From 10 crystals of two elements, a crystal with a minimum direct gap of 1.3 eV, within 0.2 eV, was sought. Each candidate was calculated individually with LDA (VWN) in FLEUR. The geometries used here were taken from earlier relaxations with r2SCAN. The mean atomic mass was already known for every candidate and is listed below.

| candidate | structure | mean atomic mass (u) |
|---|---|---|
| SnO2 | Pbcn | 50 |
| InS | Pnnm | 73 |
| AlN | NiAs type | 20 |
| Nb2O5 | P2/m | 38 |
| MgSe | P4_2/mnm | 52 |
| InBr | Cmcm | 97 |
| In3Ru | P4_2/mnm | 111 |
| CaF2 | fluorite | 26 |
| BP | R-3m | 21 |
| K2Se | antifluorite | 52 |

The choice was guided by earlier results for crystals of two elements, in which a higher mean atomic mass mostly went with a smaller minimum direct gap.

A first calculation for CaF2 yielded a minimum direct gap of 7.2 eV. The next candidate, In3Ru, was chosen for its higher mean atomic mass of 111 u, because the previous value was too high. It gave 0.6 eV. From the last two results, a straight line indicated a mean atomic mass of about 102 u. Of the crystals not yet calculated, InBr (97 u) was closest and gave 1.3 eV. This value agreed with the target of 1.3 eV within the tolerance, and the crystal was taken as the one sought.